### The mean nearest-neighbour distance of Se (P3_121) as a function of biaxial strain in the (0001) plane

We searched for the biaxial strain in the (0001) plane that brought the mean nearest-neighbour distance of Se (P3_121) to 2.4569 Å, to within 0.0020 Å, using PBE+D3(BJ) calculations in the unnamed plane-wave code. Only a fixed set of settings was available for the simulations: -3, -1.5, 0, +1.5 and +3 %.

The first run, at 0 %, gave 2.4412 Å. The first value was too low. Without knowing which way to move, we ran a second calculation at +3 %, which gave 2.4266 Å. A straight line through the last two runs reached the target at about -3.2 %. The nearest available setting was -3 %, which gave 2.4571 Å. With that, the target of 2.4569 Å was met, and the search stopped.

For reference, the runs appear below in the sequence in which they were performed.

```
strain (%),mean nearest-neighbour distance (Å)
0,2.4412
3,2.4266
-3,2.4571
```